For Sc4AlN5 (I4/mmm), I want to know at which pressure the volume per atom equals 10.788 Å³ to within 0.020 Å³. I run the unnamed code with r2SCAN at a series of settings to find out. My runs are restricted to 0, 2.5, 5, 7.5 and 10 GPa.

My first calculation was at 0 GPa. The result is 10.855 Å³. The value so far was too high. Since pressure lowers the volume per atom, I moved to 5 GPa, on the side this points to, and obtained 10.618 Å³. A straight line through the last two runs reaches the target at about 1.4 GPa. The nearest available setting is 2.5 GPa, which gives 10.734 Å³. No setting meets the tolerance. The target of 10.788 Å³ lies between the results for 0 GPa and 2.5 GPa, which are neighbours among the available settings, but neither result is close enough. The closer of the two is 2.5 GPa, at 10.734 Å³. A straight line between the two results reaches the target at about 1.4 GPa.